Looking among films that contain antimony for a given ionisation energy

I go through 12 films that contain antimony one by one, calculating the ionisation energy with PBE in VASP 6.6.1, until one is within 0.070 eV of 4.470 eV. Structure relaxation was done earlier, with PBEsol. The band gap of every candidate is known from earlier calculations. I list them here.

| candidate | crystal structure | film | band gap (eV) |
|---|---|---|---|
| ScGe2SbTe5(010) | Cm | 8.9 Å | 0.263 |
| AlB2Sb2As(11-20) | P3m1 | 7.6 Å | 0.405 |
| AlInSbAs(11-20) | R3m | 4.3 Å | 1.458 |
| LaSbTe(100) | P4/nmm | 8.7 Å | 0.148 |
| GaIn2Sb2As(100) | Imm2 | 8.8 Å | 0.779 |
| Al6SbAs2P3(100) | C2 | 12.0 Å | 0.858 |
| BaTaSbO6(11-20) | P312 | 8.1 Å | 2.428 |
| Si6Sb2N4O3(010) | – | 8 Å, Sb at the surface | 1.400 |
| Al4GaSbAs4(11-20) | R3m | 8.2 Å | 0.882 |
| AlGa2Sb2As(010) | Imm2 | 8.5 Å | 0.655 |
| AlGa4Sb5(11-20) | R3m | 8.7 Å | 0.582 |
| CdSbS2Br(010) | C2/m | 7.8 Å | 1.864 |

In earlier results for films that contain antimony, band gaps and ionisation energies mostly rise together, a larger band gap with a higher ionisation energy. That guides which candidate I try.

First candidate: BaTaSbO6(11-20). Its ionisation energy comes out as 7.260 eV. That is above the target. I move to a smaller band gap and take ScGe2SbTe5(010) (0.263 eV), which gives 4.595 eV. The linear estimate from the last two results is a band gap of roughly 0.161 eV. The closest remaining candidate is LaSbTe(100), at 0.148 eV. Result: 4.302 eV. No match found. I made three runs in total. The data so far and the search rule suggest the crystal should have a band gap from 0.148 eV to 0.263 eV, but every candidate left untried falls outside that range. The closest was ScGe2SbTe5(010) (4.595 eV).